The aim is to find, among 9 crystals that contain tellurium, one with a density of 4.42 g/cm³ (tolerance 0.10 g/cm³). Candidates are calculated one by one using PET-MAD-S 1.6 in UPET.

The mean atomic mass of each candidate is already known and is listed below.

```
candidate          mean atomic mass (u)
In2BiSbTe4 (C2/m)                133.85
MgHg2TeSe2 (Immm)                118.50
Zn2Cd2SnTe5 (Cm)                 111.23
ZnCdTe2 (Pmc2_1)                 108.25
Pt6Te5S (Cm)                     153.38
GeSnTe2 (C2/m)                   111.63
GaCuTe2 (R-3m)                    97.12
LaTe (CsCl type)                 133.25
CrTeO6 (P4mm)                     34.45
```

Earlier results for crystals that contain tellurium show that those with a higher mean atomic mass mostly have a higher density, and this guided the choice of candidates.

Starting with Zn2Cd2SnTe5, the calculated density is 5.47 g/cm³. The value is above the target, so GaCuTe2 is chosen for its lower mean atomic mass of 97.12 u. Its result is 7.11 g/cm³. Contrary to the rule of thumb, GaCuTe2 ended up further from the target. Evidently mean atomic mass is not all that counts. The search goes on. To bring the value down, a candidate with a lower mean atomic mass is needed. CrTeO6, whose mean atomic mass is 34.45 u, gives 4.44 g/cm³. That matches 4.42 g/cm³ closely enough, so the search stops after three runs.